Matching a target mean nearest-neighbour distance within crystals that contain manganese

Goal: one of 9 crystals that contain manganese with a mean nearest-neighbour distance of 2.18 Å, within 0.02 Å. Candidates are calculated singly with CHGNet 0.3.0+D3(BJ) in the chgnet package. For every candidate, the mean atomic mass is known in advance and given below.

| candidate | mean atomic mass (u) |
|---|---|
| RbKMn2F6 (Fm-3m) | 34.84 |
| KMnTlF4 (I4mm) | 53.49 |
| MnBi2Te4 (R-3m) | 140.47 |
| RbMnF3 (cubic perovskite) | 39.48 |
| MnBi2Te2Se2 (R-3m) | 126.58 |
| CsKMnF4 (I4mm) | 43.28 |
| RbKMnF4 (I4mm) | 36.50 |
| MnCd2S3 (Imm2) | 62.66 |
| KNaMnF4 (I4mm) | 27.57 |

The choice follows what earlier results show for crystals that contain manganese, namely that the mean nearest-neighbour distance tends to rise with the mean atomic mass.

I start with CsKMnF4, which gives 2.33 Å. The result is above the target. Next is RbKMn2F6, with a lower mean atomic mass of 34.84 u, which gives 2.30 Å. Too high, so I move to a lower mean atomic mass and pick KNaMnF4 (27.57 u). The result is 2.17 Å. This is the crystal I was looking for, so the search ends here.